Out of 13 crystals that contain mercury, which one comes to a band gap of 1.04 eV, within 0.05 eV? We check the candidates one after another with r2SCAN in VASP. The crystal structures were relaxed beforehand with PBEsol, a different method from the one used for these values.

The mean atomic mass of every candidate is already known:

<table>
<tr><th>candidate</th><th>structure</th><th>mean atomic mass (u)</th></tr>
<tr><td>Cd3HgTe2SeS</td><td>P3m1</td><td>113.0</td></tr>
<tr><td>MgHg2Te2Se</td><td>Imm2</td><td>126.6</td></tr>
<tr><td>MgAgHgSn</td><td>F-43m</td><td>112.9</td></tr>
<tr><td>Hg3Te2Se</td><td>Imm2</td><td>156.0</td></tr>
<tr><td>MgZnHg3Te5</td><td>Cm</td><td>132.9</td></tr>
<tr><td>Hg4Te2SeS</td><td>Cm</td><td>146.1</td></tr>
<tr><td>Cd4HgSe2S3</td><td>R3m</td><td>90.4</td></tr>
<tr><td>CdHg4Te5</td><td>R3m</td><td>155.3</td></tr>
<tr><td>CaHg2Sb2</td><td>I4/mmm</td><td>137.0</td></tr>
<tr><td>Cd3HgS4</td><td>Cm</td><td>83.3</td></tr>
<tr><td>Hg2PI</td><td>P3m1</td><td>139.8</td></tr>
<tr><td>MgHgS2</td><td>R3m</td><td>72.3</td></tr>
<tr><td>CdHg2Se3</td><td>Cm</td><td>125.1</td></tr>
</table>

Earlier results for crystals that contain mercury offer a useful guide: those with a higher mean atomic mass mostly have a smaller band gap.

MgHg2Te2Se goes first, and its band gap comes out at 0.36 eV. Since the value falls short, we look for a lower mean atomic mass and choose Cd4HgSe2S3, with 90.4 u. Its result is 0.57 eV. The result is below the target, so we turn to a crystal with a lower mean atomic mass, namely MgHgS2 (72.3 u), which gives 1.15 eV. A linear estimate from the last two results points to a mean atomic mass near 75.7 u. Of those still untested, Cd3HgS4 is closest at 83.3 u, and it comes out at 1.12 eV. Here the search runs out of options. The results and the rule behind the search agree that the mean atomic mass should lie between 83.3 u and 90.4 u, and no candidate we have not yet tried comes within those bounds. For comparison, Cd3HgS4 got closest, at 1.12 eV.